## Biaxial strain in the (0001) plane and the band gap of GaIn3Te4 (P3m1)

The aim is to find the biaxial strain in the (0001) plane at which the band gap of GaIn3Te4 (P3m1) reaches 0.964 eV, within 0.030 eV. Calculations with HSE06@PBE in GPAW are used to answer this. The calculations start from structures previously relaxed with r2SCAN+D3(BJ). Calculations are available only at -3, -2, -1 and 0 %, so the question can be answered only for these settings.

The first run, at −3 %, gives 1.216 eV. Because the opening run at the extreme end of the range already produced a value above the target, the search could move in one direction only. At −1 % the result was 0.947 eV. The result is close enough to the target value of 0.964 eV, so the search ends after two runs. From interpolation between the runs, a value of exactly 0.964 eV is expected at about −1.13 %.